Searching crystals that contain gallium for a wanted maximum zone-centre phonon frequency without LO shift

The task was to find a crystal with a maximum zone-centre phonon frequency without LO shift of 653.0 cm⁻¹, within 20.0 cm⁻¹, among 9 crystals that contain gallium. Calculations used MACE-MPA-0 in MACE 0.3.16, one crystal after another. Earlier calculations gave the mean nearest-neighbour distance of each candidate. The table lists them.

```
candidate   structure  mean nearest-neighbour distance (Å)
GaIn2B2Sb5       Imm2                                2.467
AlGaBi2          P3m1                                2.773
AlGaInAs3          Cm                                2.514
YGaN2            R-3m                                2.270
Mn4AlGaC2       P-6m2                                2.120
Ga6AsN5          P3m1                                2.005
GaCu2BS4        I-42m                                2.088
AlGaCu2O4        C2/m                                1.898
MnGaFeBi       Pmn2_1                                2.602
```

For crystals that contain gallium, earlier data linked mean nearest-neighbour distance and maximum zone-centre phonon frequency without LO shift. A larger mean nearest-neighbour distance mostly came with a lower maximum zone-centre phonon frequency without LO shift. That guided which candidate we tried. The first candidate was AlGaInAs3. Its maximum zone-centre phonon frequency without LO shift came out as 328.2 cm⁻¹. The result was below the target. We chose AlGaCu2O4, whose mean nearest-neighbour distance was smaller at 1.898 Å. It gave 670.4 cm⁻¹. The crystal matched the target. We stopped here.